Choosing the strain along a shortest lattice vector under uniaxial stress that gives Bi2Te2S (single layer) a target minimum direct gap

Problem: at which strain along a shortest lattice vector under uniaxial stress does the minimum direct gap of Bi2Te2S (single layer) reach 1.75 eV, within 0.02 eV? We answer this with HSE06 calculations in VASP. The crystal structures used here had previously been relaxed with PBE. Calculations are available only at the following settings: 0, +1.2, +2.4 and +3.6 %.

At 0 %, the first result is 1.79 eV.
Here the first result is too high, and it came from an extreme setting. That leaves settings on one side only. Taking +1.2 % next, we obtain 1.70 eV.
Both neighbours, 0 % and +1.2 %, miss the target of 1.75 eV, although it lies between their results. The nearer is 0 %, with 1.79 eV. By linear interpolation, the target would be met at about +0.5 %.